For Sc3InN4 (R-3m), the pressure giving a mean nearest-neighbour distance of 2.188 Å, within 0.003 Å, is located through PBEsol calculations in VASP. Permitted settings for the runs are 0, 5, 10, 15 and 20 GPa. Intermediate values are not available.

A first calculation at 0 GPa yields 2.246 Å. The current value is too high, and pressure usually brings the atoms closer together. The search therefore moves to 5 GPa. The result there is 2.229 Å. A straight line through the last two runs reaches the target near 17.1 GPa. The nearest available setting, 15 GPa, gives 2.199 Å. A linear estimate from the last two runs puts the target at about 18.7 GPa. The run at 20 GPa, the closest setting, gives 2.186 Å. That meets the target within the tolerance. The search stops here after four runs.

Below, the runs appear in the order in which they were made, with their results.

| pressure (GPa) | mean nearest-neighbour distance (Å) |
|---|---|
| 0 | 2.246 |
| 5 | 2.229 |
| 15 | 2.199 |
| 20 | 2.186 |